## Screening crystals of space group Amm2 for a wanted Fermi velocity

The task is to find, among 10 crystals of space group Amm2, a crystal with a Fermi velocity of 3.2 ×10⁵ m/s, to within 0.1 ×10⁵ m/s, calculating one candidate at a time with r2SCAN in VASP. The geometries used here come from an earlier relaxation with PBE. The table below gives the mean atomic mass, which we already have for each candidate.

```
candidate  mean atomic mass (u)
LaNiC2                    55.41
FePtB2                    68.14
La2CdPb                  149.36
FePdB2                    45.97
La2CdSi                  104.58
YIrC2                     76.29
La2CdSn                  127.23
La2CdGe                  115.72
MnFeB2                    33.10
CoPtB2                    68.91
```

Earlier results for crystals of space group Amm2 show that a higher mean atomic mass mostly goes with a lower Fermi velocity, and we use that to pick the next candidate.

The first calculation is for La2CdSi, and the result is 2.1 ×10⁵ m/s. Since that is too low, LaNiC2, with a lower mean atomic mass of 55.41 u, is next. Result: 3.0 ×10⁵ m/s. A straight line through the last two results puts the target at a mean atomic mass of about 44.48 u. Among the candidates left, FePdB2 comes nearest with 45.97 u, and it gives 3.6 ×10⁵ m/s. So here is where the search ends up. Going by the results so far and the rule we used to steer it, the crystal we want should have its mean atomic mass somewhere between 45.97 u and 55.41 u, but none of the untried candidates falls in that window. After three runs, the closest we got was the value of LaNiC2, at 3.0 ×10⁵ m/s.